The aim is a density of 5.627 g/cm³ for Mg2ScTa (Pmm2), within 0.008 g/cm³, and the setting to vary is the biaxial strain in the (001) plane. Each run is a PBEsol calculation in VASP. My calculations are limited to the following settings: 0, +0.8, +1.6 and +2.4 %.

My first calculation is at 0 %. It gives 5.665 g/cm³. So far the result is too high, and I know that stretching a crystal usually lowers its density. That points me to +1.6 %. It gives 5.569 g/cm³. A linear estimate based on the last two runs points to about +0.63 %. At +0.8 %, the nearest available setting, the result is 5.622 g/cm³. That meets the target 5.627 g/cm³ within the tolerance, and I stop.

Here I summarise all of the runs above, keeping the order in which I made them.

```
strain (%)  density (g/cm³)
0                     5.665
1.6                   5.569
0.8                   5.622
```